## Finding the biaxial strain in the (10-10) plane at which NaZr2BiO6 (R3) reaches a target mean nearest-neighbour distance

Target: a mean nearest-neighbour distance of 2.102 Å for NaZr2BiO6 (R3), within 0.001 Å. Setting to vary: biaxial strain in the (10-10) plane. Each value is calculated with PBEsol in GPAW. The available settings are -2, -1, 0, +1 and +2 %. No other values can be run.

The search begins at 0 %, where the value is 2.107 Å.

The value so far is too high. Since stretching a crystal usually moves its atoms apart, the next setting is −1 %. It gives 2.102 Å. This is within the tolerance. The search ends after two runs.